### On the share of Te replaced by S needed for a given density in ZnTe (zinc blende)

At which share of Te replaced by S does the density of ZnTe (zinc blende) reach 4.1 g/cm³, within 0.1 g/cm³? Calculations with r2SCAN in the unnamed code answer this. Runs could be performed at 0, 25, 50, 75 and 100 % and at no other settings.

The first run, at 0 %, gives 5.6 g/cm³. With the first run placed at the extreme end of the range and its result too high, the search could only move in one direction. 50 % was therefore tried next, giving 5.1 g/cm³. Going further in the same direction, a run at 100 % gives 4.1 g/cm³. The result falls within the tolerance, which concluded the search.

Listed below, in order of execution, are all the runs discussed so far.

```
share replaced (%)  density (g/cm³)
0                               5.6
50                              5.1
100                             4.1
```